We wish to determine the biaxial strain in the (10-10) plane that brings the strain normal to the plane of ScGaIn2O6 (R3) to -1.209 %, to within 0.300 %. The calculations are made in VASP 6.6.1 with PBEsol. The calculations can be carried out only at the following settings: -3, -1.5, +1.5 and +3 %.

Our starting point is +3 %, which gives -2.585 %. The value so far is too low. We know that a crystal that is stretched in a plane usually gets thinner across it, so the next setting to try is -1.5 %. It gives 1.466 %.

A straight line through the last two results reaches the target at about +1.5 %. The nearest available setting is +1.5 %, which gives -1.338 %. The value agrees with the target of -1.209 % within the tolerance, which concludes the search after three runs.